We have 11 crystals that contain tellurium and want one whose band gap is 0.355 eV, give or take 0.040 eV. The band gap is calculated with PBE in FLEUR MaX-R8.1, one candidate at a time. Before these calculations, we relaxed all structures with PBEsol. Here is the mean atomic mass of each candidate, which we already know:

| candidate | mean atomic mass (u) |
|---|---|
| CaY2Te2Se2 (P2/m) | 90 |
| AuBiTeSe (R3m) | 153 |
| OsTe2 (Pa-3) | 148 |
| GaAuTe2 (I4/mcm) | 130 |
| RuTeSe (P2_13) | 103 |
| Mg3Te2Se (P3m1) | 68 |
| Zn3CdTe4 (P-43m) | 102 |
| Ge4TeSeS2 (Pm) | 70 |
| CdHg3Te4 (P-43m) | 153 |
| MnCdTe2 (Cm) | 106 |
| Pb6Te2SeS3 (C2/m) | 139 |

Previous calculations on crystals that contain tellurium show a pattern: where the mean atomic mass is higher, the band gap is mostly smaller. This steers our choice.

The first candidate is Zn3CdTe4, and it gives 1.110 eV. The value is too high, so we went for Pb6Te2SeS3, which has a higher mean atomic mass of 139 u. It gives 0.382 eV. With that, we have found the crystal we wanted, and no further candidates need checking.